This section describes a search among 12 crystals that contain nitrogen for an effective electron mass of 1.19 mₑ, within a tolerance of 0.02 mₑ. Each candidate was calculated in turn with revPBE as implemented in GPAW. We did not relax the structures again. They had already been relaxed with PBEsol.

The following table lists the band gap of each candidate, taken from earlier calculations.

| candidate | structure | band gap (eV) |
|---|---|---|
| ScAl6GaN8 | F-43m | 3.4 |
| Hf3Si3N8 | C2 | 1.8 |
| TaNbN2 | Imm2 | 0.4 |
| Al2GaIn3N6 | Cm | 0.8 |
| AlGa4InN6 | P3m1 | 1.1 |
| Zr3Si3N8 | C2 | 1.6 |
| Al4GaIn7N12 | P3m1 | 0.5 |
| SiGe3Sn2N8 | Pm | 1.5 |
| YAlGaN3 | P1 | 2.5 |
| Li3AgH8N4 | I-4 | 2.0 |
| BaCSIN | P2_1/m | 3.4 |
| ScAl2GaN4 | Pm | 3.3 |

Among crystals that contain nitrogen, a larger band gap mostly goes with a larger effective electron mass, according to earlier results. This guides which candidate to try next. Starting with Hf3Si3N8, we obtain an effective electron mass of 0.64 mₑ. The value lies below the target. A crystal with a larger band gap is therefore next: BaCSIN, whose band gap is 3.4 eV. It gives 1.18 mₑ. With this result, the crystal is identified after two runs.